This search targets a Young's modulus of 133.98 GPa, within 10.00 GPa, among 13 crystals that contain carbon. Each candidate is calculated separately with PET-MAD-S 1.6 in UPET.

The candidates and their formation energy, as obtained in earlier calculations, are:

```
candidate          formation energy (eV/atom)
Cs4PdPtC4 (P-3m1)                     -0.1508
Mo2Si3C5 (Imm2)                        0.2317
Si5GeSnC5 (Cm)                         0.2016
HfNbW4C6 (P3m1)                       -0.1566
GeSn2C (P-4m2)                         0.5922
Si4Ge2SnC (Pm)                         0.2833
HfTa5C6 (P-3m1)                       -0.8061
Nb2VCN2 (P3m1)                        -1.0275
TaMo2CN2 (P-6m2)                      -0.6811
Ta3NbC2 (C2/m)                        -0.6985
NbW2CN2 (P-6m2)                       -0.6094
TaC (P6_3/mmc)                        -0.6249
Zr4HgGeC2 (P-6m2)                     -0.8378
```

Among crystals that contain carbon, previous calculations indicate that those with a higher formation energy tend to have a lower Young's modulus. The search uses this trend.

The search begins with HfNbW4C6. Its calculated Young's modulus is 354.16 GPa.

The result exceeds the target. We turn to GeSn2C, whose formation energy is higher at 0.5922 eV/atom, and obtain 95.74 GPa.

This is too low, so a crystal with a lower formation energy follows: Si4Ge2SnC, with 0.2833 eV/atom. It gives 127.21 GPa.

No further candidates need to be examined, since this crystal meets the tolerance.